Using VASP 6.6.1 at the rev-vdW-DF2 level, we looked for a crystal among 9 crystals of four elements whose minimum direct gap is 0.28 eV, within 0.05 eV, one calculation at a time.

Known values of the mean atomic mass for the candidates are as follows.

```
candidate	mean atomic mass (u)
Ca2TaBiO6 (Pmm2)	57
ZrSn2Se3S3 (Cm)	74
ScAlIn2N4 (R3m)	45
SnPb2TeSe2 (P3m1)	136
ZrSn3Se4S4 (P3m1)	74
ZnPbSeS (P6_3mc)	96
AgBiPCl (R3m)	96
GaAgBr2Cl2 (C2/m)	68
Ge2BiSb3Te8 (Pm)	124
```

Earlier results for crystals of four elements suggest that the minimum direct gap is mostly smaller where the mean atomic mass is higher, and the search uses this as a guide.

The search starts with ZnPbSeS, giving 1.19 eV. Too high. A higher mean atomic mass should help, so SnPb2TeSe2 (136 u) comes next, giving 0.22 eV. Linearly, the target should lie at a mean atomic mass of about 134 u. The nearest remaining crystal is Ge2BiSb3Te8 (124 u), which gives 0.31 eV. This crystal matches the target of 0.28 eV, and the search stops.